Which of 12 crystals that contain phosphorus has a density of 4.304 g/cm³, within 0.080 g/cm³? We calculate the density for one candidate at a time with PET-OMat-S+D3(BJ) in UPET 0.3.1.

The table gives the known mean atomic mass of each candidate.

```json
[
  {"candidate": "Cs5SrCaP3", "structure": "I-4m2", "mean atomic mass (u)": 88.5},
  {"candidate": "AlGa2AsP2", "structure": "Cm", "mean atomic mass (u)": 50.5},
  {"candidate": "GaP", "structure": "R-3m", "mean atomic mass (u)": 50.3},
  {"candidate": "Ga5InP6", "structure": "P3m1", "mean atomic mass (u)": 54.1},
  {"candidate": "AlGaIn2As3P", "structure": "Cm", "mean atomic mass (u)": 72.8},
  {"candidate": "K4CdAsP", "structure": "R3m", "mean atomic mass (u)": 53.5},
  {"candidate": "Ga4PN3", "structure": "P-6m2", "mean atomic mass (u)": 44.0},
  {"candidate": "Al5In3Sb4As2P2", "structure": "Cm", "mean atomic mass (u)": 73.6},
  {"candidate": "AuAsP2Se7", "structure": "C2", "mean atomic mass (u)": 80.6},
  {"candidate": "Al4AsP3", "structure": "P-4m2", "mean atomic mass (u)": 34.5},
  {"candidate": "Al2In4SbP5", "structure": "Pm", "mean atomic mass (u)": 65.8},
  {"candidate": "ZnPS3", "structure": "C2/m", "mean atomic mass (u)": 38.5}
]
```

A guide for crystals that contain phosphorus: when the mean atomic mass is higher, the density is mostly higher. Earlier results show this. Starting with AlGa2AsP2, we obtain 3.990 g/cm³. The result falls short of the target, so a higher mean atomic mass is needed. Ga5InP6 has 54.1 u and gives 4.263 g/cm³. This crystal fits. No further candidate is needed.